Which of 10 crystals that contain vanadium has a Sommerfeld coefficient of 0.741 mJ/(K²·mol of atoms), within 0.100 mJ/(K²·mol of atoms)? The Sommerfeld coefficient is calculated with PBEsol+DMFT in w2dynamics, one candidate at a time. Structural relaxation was done in advance, with r2SCAN. The calculations assume a paramagnet at 600 K. Each candidate has a quasiparticle mass enhancement from earlier calculations. These are listed below.

| candidate | structure | mass enhancement |
|---|---|---|
| V3CN2 | Immm | 1.398 |
| VSe | WC type | 1.553 |
| TiV3Cr8 | P-4m2 | 1.270 |
| TaVSi2P2 | P4mm | 1.099 |
| VAl | Cmmm | 1.326 |
| V2W | I4/mmm | 1.213 |
| TiV3Co8 | P-4m2 | 1.616 |
| VRh6Sb | P4/mmm | 1.177 |
| TaV | P4/nmm | 1.260 |
| VS | NiAs type | 1.525 |

For crystals that contain vanadium, earlier results link a larger quasiparticle mass enhancement to a larger Sommerfeld coefficient in most cases. Candidates are chosen with this in mind.

The first candidate is VAl. Its Sommerfeld coefficient comes out as 2.011 mJ/(K²·mol of atoms).

The value is too high. The candidate TaV has a smaller quasiparticle mass enhancement, 1.260, and its result is 4.851 mJ/(K²·mol of atoms).

Contrary to the rule of thumb, TaV lies further from the target. Factors other than the quasiparticle mass enhancement play a part. The search goes on. Since the value is above the target, the search moves to a smaller quasiparticle mass enhancement. TaVSi2P2, at 1.099, yields 0.672 mJ/(K²·mol of atoms).

This matches 0.741 mJ/(K²·mol of atoms) within the tolerance. The search ends here.